A worked example: setting the mean nearest-neighbour distance of Al2In5As5P2 (R3m) through the strain along [0001] under uniaxial stress

This section shows how the strain along [0001] under uniaxial stress needed for a mean nearest-neighbour distance of 2.5308 Å in Al2In5As5P2 (R3m) can be found by calculation. We accept a deviation of 0.0006 Å and use GFN1-xTB in tblite. The calculations can be carried out only at the following settings: -1, 0, +1 and +2 %.

The first run, at 0 %, gives 2.5219 Å. Our result is too low, and we use what is known to decide the next step. As stretching a crystal usually moves its atoms apart, the appropriate setting is +2 %. With it we obtain 2.5305 Å. With this result the target is met within the tolerance. In total the search required two runs.